**BaSnO3 (cubic perovskite): which biaxial strain in the (111) plane gave the mean nearest-neighbour distance we were after**

The question was at which biaxial strain in the (111) plane the mean nearest-neighbour distance of BaSnO3 (cubic perovskite) would reach 2.249 Å, within 0.002 Å, and we answered it with PET-MAD-S 1.6 calculations in UPET 0.3.1. Only the settings -1.5, 0, +1.5 and +3 % are admissible for the calculations.

The first run, at +3 %, gave 2.260 Å. Since stretching a crystal usually moves its atoms apart, and our value was too high, we went to 0 % next. It came out at 2.236 Å.

A straight line through the last two runs reached the target at about +1.6 %. The nearest setting available was +1.5 %, and it gave 2.248 Å. That fell inside the tolerance, and we were done after three runs.